I look among 11 point defects in crystals that contain gallium for one with a change in volume per atom of 6.53 % within 0.20 %, calculating each candidate in turn with GFN1-xTB in tblite.

For each candidate, the distance to the site's neighbours is available from earlier calculations:

| candidate | crystal structure | defect | mean distance to neighbours (Å) |
|---|---|---|---|
| Al5GaAs6 | Pmm2 | S-doped, cell of 24 atoms | 2.47 |
| Al2GaAs2P | I-4m2 | 25% Se | 2.57 |
| Ga2In3P5 | I-4m2 | 10% Te | 2.78 |
| Al2GaP3 | Cm | 12.5% Zn | 2.53 |
| GaAs | zinc blende | Be-doped, cell of 54 atoms | 2.36 |
| AlGa3AsP3 | Amm2 | In-doped, cell of 32 atoms | 2.63 |
| Al2Ga3As5 | R3m | P-doped, cell of 30 atoms | 2.45 |
| AlGa2As3 | Pm | Te-doped, cell of 24 atoms | 2.76 |
| GaIn2P3 | P3m1 | Ge-doped, +0.5% biaxial strain in the (0001) plane, cell of 24 atoms | 2.37 |
| Ga2AsP | R3m | 25% Te | 2.75 |
| Ga8SbAs7 | R3m | Zn-doped, cell of 48 atoms | 2.58 |

For point defects in crystals that contain gallium, a larger distance to the site's neighbours has mostly gone with a larger change in volume per atom in earlier results, and this guided my choice. For S-doped Al5GaAs6, the first candidate, I get 1.21 %. The last result falls short, so I turn to Ga2AsP with 25% Te, whose distance to the site's neighbours of 2.75 Å is larger. This gives 6.44 %. It matches the target of 6.53 %, so the search ends with this crystal.